Which of 11 crystals that contain chlorine has a band gap of 2.70 eV? A deviation of up to 0.20 eV is accepted. The band gap is computed with r2SCAN in VASP, for one crystal after another. For each candidate, the formation energy is already known from earlier calculations. The table shows these values.

```
candidate           formation energy (eV/atom)
VCl (rock salt)                          -0.26
Cs3Mg3Br5Cl4 (P-1)                       -2.11
Cs2TeI3Cl3 (Fmm2)                        -1.29
LuYCl2F4 (I4/mmm)                        -3.77
Cs2SiCl3F3 (Fmm2)                        -2.59
Cu3AgCl4 (P-43m)                         -0.55
Cs3P2Cl9 (P-3m1)                         -1.42
Cs6S2ICl (P-6m2)                         -1.41
K2LiScCl6 (Fm-3m)                        -2.31
Li6NCl3 (P-3m1)                          -1.46
Li8I7Cl (Fm-3m)                          -1.55
```

Earlier results cover crystals that contain chlorine. They show that a higher formation energy mostly comes with a smaller band gap. The workflow uses this to pick candidates.

The search begins with Cs6S2ICl, which gives a band gap of 2.17 eV. The value is too low. Li6NCl3 is calculated next, because its formation energy of -1.46 eV/atom is lower. The result is 2.60 eV. The target of 2.70 eV is met by this crystal. The search stops after two runs.